Reaching a wanted volume per atom in TiCd2SnO6 (R3) by adjusting the biaxial strain in the (0001) plane

We now ask at which biaxial strain in the (0001) plane the volume per atom of TiCd2SnO6 (R3) reaches 12.544 Å³, to within 0.020 Å³, and we answer this with calculations using r2SCAN in VASP. Here the choice is limited: a run can be performed at -1, 0, +1 and +2 %, and at no other setting.

At -1 %, the first calculation gives a value of 12.417 Å³. We know that stretching a crystal usually gives it more volume. With the current value too low, this points us toward +1 %, and the run there gives 12.656 Å³. Fitting a straight line to the last two points, we expect the target at about +0.1 %, so the next run is at 0 %, the nearest available setting. It yields 12.532 Å³. Since this is within the tolerance of the target, the search ends at this point.